The search looks among 10 crystals of space group P1 for one with a band gap of 2.1 eV, within 0.2 eV. Each candidate is calculated in turn with LAK in VASP. Structure relaxation was done earlier, with r2SCAN.

The table below gives the known mean atomic mass of every candidate.

| candidate | mean atomic mass (u) |
|---|---|
| Zn2CdSe2S | 72 |
| Co2NiPdSi4 | 49 |
| Sc4AlGa2BN8 | 29 |
| Pb2BiSb3S6O6 | 71 |
| PbBiSbS3O3 | 76 |
| SiGe | 50 |
| Na4Mg2SeS3 | 32 |
| Mg3ZnCl8 | 35 |
| ScInSiGeO7 | 34 |
| HfTi7O16 | 32 |

In crystals of space group P1, the mean atomic mass and the band gap mostly move in opposite directions, as earlier results show. Those with a higher mean atomic mass thus tend to have a smaller band gap. This guided the search. Pb2BiSb3S6O6 is calculated first. Its band gap comes out as 0.9 eV. This is too low. A crystal with a lower mean atomic mass is next. This is Co2NiPdSi4, with a mean atomic mass of 49 u. It gives 0.0 eV. The result for Co2NiPdSi4 goes against the rule of thumb. It lies further from the target. Factors other than the mean atomic mass matter as well. The search goes on. Since the value is too low, the next candidate should have a lower mean atomic mass. That is Sc4AlGa2BN8, at 29 u, and it yields 2.1 eV. This is the crystal that was looked for. No further crystals were checked.